Target density of Zn2PbBi (Pm): search over strain along [001] under uniaxial stress

Sought: the strain along [001] under uniaxial stress at which Zn2PbBi (Pm) has a density of 9.793 g/cm³, within 0.004 g/cm³. Calculated with PBEsol in SIESTA 5.4.2. Runs are possible only at the following settings: -1.6, -0.8, 0, +0.8 and +1.6 %.

A first run at 0 % yields 9.816 g/cm³. The current value is too high. It is known that stretching a crystal usually lowers its density. The next setting is therefore +1.6 %, giving 9.773 g/cm³. A straight line through the last two runs reaches the target at about +0.86 %. The nearest available setting, +0.8 %, gives 9.794 g/cm³. This meets the target within the tolerance. The search ends after three runs.